**Selection from films with (001) faces by electron affinity**

Which of 8 films with (001) faces has an electron affinity of 6.048 eV, within 0.060 eV? Candidates are calculated one after another with r2SCAN in VASP.

The table below lists the band gap of every candidate, as obtained in earlier calculations.

```
candidate,crystal structure,film,band gap (eV)
ZrTiO4(001),C2/m,21.7 Å,3.0
YWN3(001),C2/c,11.6 Å,1.9
SrTe(001),–,"13 Å, Sr at the surface",2.3
ScGaO3(001),Pnma,10.0 Å,3.4
AuO(001),C2/c,5.1 Å,0.3
PbS(001),rock salt,18.0 Å,1.4
SnS2(001),Fd-3m,5.2 Å,1.6
Pb3Se2S(001),Immm,12.8 Å,1.2
```

The choice is guided by a trend seen in earlier results for films with (001) faces: as the band gap rises, the electron affinity mostly falls. The search starts with PbS(001), for which 3.145 eV is obtained. This is too low, so a crystal with a smaller band gap is taken next: AuO(001), with 0.3 eV. It gives 6.040 eV. This matches 6.048 eV within the tolerance, so the search is concluded with this crystal.